Which of 13 crystals of space group P-43m has a band gap of 2.8 eV, within 0.1 eV? To answer this, the band gap was calculated for one candidate at a time with LDA in Elk 10.4.9. The geometries used here come from an earlier relaxation with PBEsol.

For each candidate, the known mean atomic mass is given in the following table.

| candidate | mean atomic mass (u) |
|---|---|
| Ga3InP4 | 56 |
| InB3N4 | 25 |
| ZnCd3Te4 | 114 |
| Zn4SeS3 | 55 |
| Al4As3P | 45 |
| B4SbAs3 | 49 |
| ScB3N4 | 17 |
| Li3NbTe4 | 78 |
| Al4Sb3As | 69 |
| Na3CaYSe4 | 57 |
| Si5Sn3 | 62 |
| Al4Sb3P | 63 |
| Na3CaYTe4 | 79 |

Earlier results for crystals of space group P-43m show that those with a higher mean atomic mass mostly have a smaller band gap. This trend guided the choice of candidates.

The first candidate is Si5Sn3, with a calculated band gap of 0.4 eV.

Since the value is below the target, the next choice is ScB3N4, whose mean atomic mass is lower at 17 u. The result is 2.8 eV.

Because this result lies within the tolerance, this crystal is the one sought, identified after two runs.